**Screening crystals that contain selenium by minimum direct gap**

For 12 crystals that contain selenium, PBEsol calculations in GPAW determine the minimum direct gap one crystal at a time until one matches 0.28 eV within 0.04 eV. We take the crystal structures from relaxations carried out with PBE.

The mean atomic mass is available in advance for every candidate and appears in the table below.

| candidate | mean atomic mass (u) |
|---|---|
| Pb5SeS4 (Immm) | 124.32 |
| ScAlGaInSe6 (Cm) | 73.03 |
| GaTlSe2 (I222) | 108.01 |
| SiPSe3 (P2_1/c) | 59.19 |
| MgCd2HgSe4 (Pmm2) | 95.70 |
| Zn3Be3Se2S4 (Cm) | 42.45 |
| Al2GaInSe6 (Cm) | 71.23 |
| MgCd3Te2Se2 (P3m1) | 96.83 |
| Ge2Sn2Te3Se (Cm) | 105.56 |
| GeSnSb4Se8 (Cm) | 93.58 |
| Mg2Cd3Te4Se (Cm) | 97.52 |
| ZnCd2Se2S (Cm) | 80.03 |

In earlier results, crystals that contain selenium whose mean atomic mass is higher mostly show a minimum direct gap that is smaller. The choice of candidates relies on this.

MgCd2HgSe4 comes first and gives a minimum direct gap of 0.39 eV.

The result exceeds the target. We pick Mg2Cd3Te4Se, with a higher mean atomic mass of 97.52 u, and obtain 1.00 eV.

The rule of thumb fails for Mg2Cd3Te4Se, whose result moves away from the target. Other factors besides the mean atomic mass matter. To bring the value down, the next candidate is Pb5SeS4, with a higher mean atomic mass of 124.32 u. It gives 0.31 eV.

This is the crystal the search looks for, so the search stops.